## Finding a wanted band gap among crystals that contain sulfur

The aim is to find, among 11 crystals that contain sulfur, one with a band gap of 0.90 eV ± 0.10 eV. Candidates are calculated one by one with GLLB-SC in GPAW. All structures had first been relaxed using PBE.

The candidates and their known mean atomic mass are listed here.

| candidate | mean atomic mass (u) |
|---|---|
| CaCdHg6S8 (P-42m) | 100.78 |
| ZnS (P6_3mc) | 48.72 |
| Zn4Te2SeS (P3m1) | 78.47 |
| MgZnCd2S4 (I-4) | 55.34 |
| MgZnSeS (Pmm2) | 50.18 |
| MgCd3SeS3 (P3m1) | 67.09 |
| HgPbS2 (P3m1) | 117.98 |
| BeCd2Se2S (Imm2) | 70.64 |
| MgCd2Se2S (Imm2) | 73.19 |
| ZrSn3S8 (R-3m) | 58.65 |
| NaLiNbSbS6 (R3) | 43.70 |

Earlier results for crystals that contain sulfur show that those with a higher mean atomic mass mostly have a smaller band gap. This guides the choice.

A first calculation on ZnS gives 3.47 eV. This is too high. A crystal with a higher mean atomic mass is next: CaCdHg6S8, with 100.78 u. It gives 0.95 eV. This is the crystal sought. The search ends after two runs.